For Ge (diamond), we search for the share of Ge replaced by Sn that gives a density of 5.373 g/cm³ within 0.010 g/cm³, calculating each setting with PET-MAD-S 1.6 in UPET. Keep in mind that calculations are available only at 0, 25, 62.5, 75 and 100 %, so the answer has to be one of these settings.

Starting at 75 %, we find 5.513 g/cm³.

Since the result lies above the target and a single run shows no trend, we add a run at 100 %. It gives 5.533 g/cm³.

The last step went the wrong way, so we try 62.5 %, on the other side. This gives 5.490 g/cm³.

We moved in the right direction but fell short, so the next run is at 25 %, further on. It gives 5.376 g/cm³.

The result lies within the tolerance, and we are done.

Below, the runs described above are listed in the order in which they were carried out.

| share replaced (%) | density (g/cm³) |
|---|---|
| 75 | 5.513 |
| 100 | 5.533 |
| 62.5 | 5.490 |
| 25 | 5.376 |